The aim is to find the pressure at which the lattice parameter b of LaTi2SbO6 (Cm) reaches 5.35 Å, within 0.01 Å. Calculations with PBEsol in VASP 6.6.1 answer this. Only the settings 0, 4, 8 and 16 GPa are accessible in the calculations.

The search begins at 0 GPa, which gives 5.47 Å. The last result was too high. The correction follows from the fact that pressure usually shortens the lattice parameters. The next run was made at 4 GPa. This gave 5.40 Å. A linear estimate from the last two results points to about 6.9 GPa. The run at 8 GPa, the closest available setting, gives 5.34 Å. The target was 5.35 Å, and this result lies within the tolerance. The search therefore ends.